# BPO4 (I-4): the volume per atom as a function of the biaxial strain in the (110) plane

At which biaxial strain in the (110) plane does the volume per atom of BPO4 (I-4) reach 10.69 Å³, within 0.01 Å³? Calculations with r2SCAN in VASP are used to find out. Only the settings 0, +0.5, +1 and +1.5 % can be computed.

Starting at 0 %, the calculation returns 10.53 Å³.

The current result is too low, and stretching a crystal usually gives it more volume. This points to +0.5 % as the next setting. The run there gives 10.61 Å³.

A straight line through the last two runs reaches the target at about +1.00 %. The nearest available setting is +1 %, which gives 10.69 Å³.

This meets the tolerance. The search is complete.